Here the search runs over 10 crystals with the rock-salt structure, seeking an entropy at 298 K of 36.5 J/(K·mol of atoms) within 1.0 J/(K·mol of atoms). We compute one candidate at a time, with PET-OMAD-S in UPET.

The mean atomic mass is already known for every candidate and is listed below.

```
candidate  mean atomic mass (u)
TiB                       29.34
BaTe                     132.47
MgTe                      75.95
YSe                       83.94
MgS                       28.18
PbTe                     167.40
ScP                       37.97
MgO                       20.15
ScS                       38.51
MgSe                      51.64
```

Earlier results for crystals with the rock-salt structure show that those with a higher mean atomic mass mostly have a higher entropy at 298 K. This guides the choice of the next candidate.

Our first choice is TiB. Its entropy at 298 K is 15.8 J/(K·mol of atoms). Since this falls short, we choose a candidate with a higher mean atomic mass, namely YSe (83.94 u). Its result is 37.0 J/(K·mol of atoms). So this crystal is the answer, matching 36.5 J/(K·mol of atoms) closely enough.